We searched 8 lithium vacancies for one with a defect formation energy of 5.067 eV, within 0.100 eV. Each candidate was calculated in turn with PBEsol in SIESTA 5.4.2.

The candidates and their outward shift of the neighbours, taken from earlier calculations, are given below.

```
candidate  crystal structure                                                                 defect  mean outward shift of neighbours (Å)
Li5PCl2                 P2/m                             Li vacancy (site 3 of 5), cell of 31 atoms                                 −0.15
Li5BrCl4                Immm                             Li vacancy (site 3 of 3), cell of 29 atoms                                  0.02
Li4AgF5                 C2/m                             Li vacancy (6-fold site), cell of 29 atoms                                  0.24
Li5Tl2                  R-3m                             Li vacancy (site 1 of 3), cell of 27 atoms                                 −0.03
LiO                    P-62m                             Li vacancy (site 1 of 2), cell of 35 atoms                                  0.07
Li2O                    R-3m  Li vacancy, +1.6% biaxial strain in the (111) plane, cell of 23 atoms                                  0.09
Li3Sb             Cu3Au type                             Li vacancy (site 1 of 2), cell of 31 atoms                                 −0.02
Li                       bcc                                           Li vacancy, cell of 53 atoms                                 −0.20
```

Earlier results for lithium vacancies show that those with a larger outward shift of the neighbours mostly have a higher defect formation energy. We used this to guide the choice. The first candidate is the Li vacancy in Li5PCl2. Its defect formation energy is 1.690 eV. The value is too low. The next candidate, the Li vacancy in Li2O, has a larger outward shift of the neighbours of 0.09 Å and gives 0.827 eV. With the Li vacancy in Li2O, the value moved away from the target. The outward shift of the neighbours is therefore not all that matters, and we continued the search. To raise the result, we chose the Li vacancy in Li4AgF5, whose outward shift of the neighbours is larger (0.24 Å). This gives 5.102 eV. The result is within the tolerance, so the search ends with this crystal after three runs.